### Finding the biaxial strain in the (0001) plane that gives NbP (WC type) a chosen density

For NbP (WC type), the question is which biaxial strain in the (0001) plane gives a density of 6.386 g/cm³ within 0.008 g/cm³. It is answered with SCAN calculations, run in VASP 6.6.1. Runs are possible at 0, +0.5, +1 and +1.5 %, and not at any setting in between.

The first run, at 0 %, gives 6.487 g/cm³. It is known that stretching a crystal usually lowers its density. As the value obtained so far is too high, the search moves to +0.5 %, and the result there is 6.444 g/cm³.

A linear estimate from the last two results places the target near +1.17 %, so the next run is at +1 %, the closest setting. It gives 6.402 g/cm³. The value moved toward the target without reaching it. Going further, to +1.5 %, gives 6.361 g/cm³. Between +1 % and +1.5 %, two neighbouring settings, the result passes the target of 6.386 g/cm³, yet neither run lands within the tolerance. The best available setting is +1 %, which gives 6.402 g/cm³. Joining the two results with a straight line suggests about +1.20 %.